Screening crystals of space group Cm for a chosen band gap

Among 13 crystals of space group Cm, one with a band gap of 3.49 eV, within 0.10 eV, is sought. Candidates are calculated one at a time with r2SCAN in VASP 6.6.1. Each candidate's mean atomic mass, known beforehand, is given below.

```
candidate     mean atomic mass (u)
AlGa4AsP4                       50
WSnO5                           55
W5Mo2C7                         85
ScHfVW2Mo                      123
MgCd5SeS5                       69
Si4PbC5                         38
AlIn5SbAs3P2                    84
Co3RhRu                         76
In4Te5S                        113
CuAu2Sn3                       136
Sc3InO6                         35
Co2Ni                           59
CdPb3Te2Se2                    143
```

For crystals of space group Cm, earlier results show that a higher mean atomic mass mostly goes with a smaller band gap, and this guides the choice.

1. The calculation for Co3RhRu, taken first, yields 0.00 eV.
2. This result is too low, so a crystal with a lower mean atomic mass is taken next: Sc3InO6, with a mean atomic mass of 35 u. It gives 4.16 eV.
3. The last two results, joined by a straight line, point to a mean atomic mass of about 42 u. Of the remaining crystals, Si4PbC5, with 38 u, is closest and gives 1.17 eV.

The results so far, together with the rule that guided the search, place the mean atomic mass of the wanted crystal between 35 u and 38 u, yet no untried candidate falls in that interval. The closest result, 4.16 eV, belongs to Sc3InO6, and the search ends here after three runs.